We calculate the surface energy of 14 films with (010) faces with rigid-ion Morse in LAMMPS 22 Jul 2025, one candidate at a time, until one comes within 0.08 J/m² of 1.72 J/m².

Earlier calculations give the mean nearest-neighbour distance of all candidates, collected in the following table.

<table>
<tr><th>candidate</th><th>crystal structure</th><th>film</th><th>mean nearest-neighbour distance (Å)</th></tr>
<tr><td>TiGeO4(010)</td><td>Cmmm</td><td>16.1 Å</td><td>1.8767</td></tr>
<tr><td>SnSiO4(010)</td><td>Cmmm</td><td>12.7 Å</td><td>1.8220</td></tr>
<tr><td>Si3GeO8(010)</td><td>Cmmm</td><td>9.1 Å</td><td>1.7469</td></tr>
<tr><td>ZrGeO4(010)</td><td>Cmmm</td><td>6.8 Å</td><td>1.9069</td></tr>
<tr><td>ZrTiO4(010)</td><td>P2_12_12</td><td>5.1 Å</td><td>1.9101</td></tr>
<tr><td>GeSnO4(010)</td><td>Pmn2_1</td><td>9.3 Å</td><td>1.8872</td></tr>
<tr><td>MgZnO2(010)</td><td>Cm</td><td>8.2 Å</td><td>1.9423</td></tr>
<tr><td>MgZn3O4(010)</td><td>Amm2</td><td>4.0 Å</td><td>1.9000</td></tr>
<tr><td>BaSr4O5(010)</td><td>Immm</td><td>10.4 Å</td><td>2.5820</td></tr>
<tr><td>ZrTi3O8(010)</td><td>Cmmm</td><td>9.8 Å</td><td>1.9208</td></tr>
<tr><td>Mg3Zn2O5(010)</td><td>Immm</td><td>8.5 Å</td><td>2.0953</td></tr>
<tr><td>Li2ZnGeO4(010)</td><td>C2/m</td><td>5.8 Å</td><td>1.8542</td></tr>
<tr><td>SrCa4O5(010)</td><td>C2/m</td><td>3.4 Å</td><td>2.2981</td></tr>
<tr><td>Al2O3(010)</td><td>Pbcn</td><td>4.8 Å</td><td>1.7645</td></tr>
</table>

In earlier results for films with (010) faces, the surface energy was mostly lower where the mean nearest-neighbour distance was larger. We use that to pick the next candidate.

We start with SrCa4O5(010), which gives 1.28 J/m².

That is too low, so we move to a crystal with a smaller mean nearest-neighbour distance: Mg3Zn2O5(010), at 2.0953 Å. It gives 1.07 J/m².

The rule of thumb did not hold for Mg3Zn2O5(010), whose result moved away from the target. So mean nearest-neighbour distance alone does not decide it. We need to go up, so we try TiGeO4(010), whose mean nearest-neighbour distance of 1.8767 Å is smaller. The calculation gives 1.74 J/m².

That matches 1.72 J/m² within the tolerance, so this crystal is the one, found after three runs.